At which number of layers does the electron affinity of CdCl2 (R-3m) come to 4.99 eV, within 0.02 eV? Calculations with LDA in PySCF 2.15.1 answer this. Structural relaxation was done separately, with PBE+D3(BJ), prior to these calculations. Runs are available only at the following settings: 1, 2, 3 and 5 layers.

At 2 layers, the first result is 4.80 eV. With the value too low and no direction yet known, the next setting is 1 layer. Result: 4.55 eV. Reversing direction, the run at 3 layers gives 4.90 eV. The step was too small. Going further, to 5 layers, gives 4.98 eV. The result meets the target of 4.99 eV within tolerance. The search ends after four runs.